Here, 10 crystals that contain gallium are candidates. One of them should have a band gap of 2.94 eV, within 0.10 eV. The candidates are calculated one by one with LDA, using GPAW. A separate method, PBE, was used earlier to relax the structures.

The mean atomic mass of each candidate is available beforehand. It is shown here.

```
candidate,mean atomic mass (u)
Ga3In3SbAs4P (Pm),84
Al2Ga3SbN6 (Cm),39
BaAlGaTe4 (I222),106
AlGa3O6 (R3),33
GaInCu2Pd2 (P-6m2),87
Ga2CdTe4 (I-4),109
Al2GaIn3N6 (Cm),46
CaYGaO4 (I4mm),38
Ga2O3 (C2/m),37
AlGa2InO6 (R3),38
```

Earlier results are available for crystals that contain gallium. They show that those with a higher mean atomic mass mostly have a smaller band gap, and the candidates are chosen accordingly.

The first choice is Ga2CdTe4, with a result of 0.87 eV. This is too low. So a crystal with a lower mean atomic mass is taken next: Al2GaIn3N6, with 46 u. It gives 0.89 eV. Too low a value is found. Next comes AlGa3O6, whose mean atomic mass is lower, at 33 u. The result is 2.95 eV. The crystal sought has therefore been found.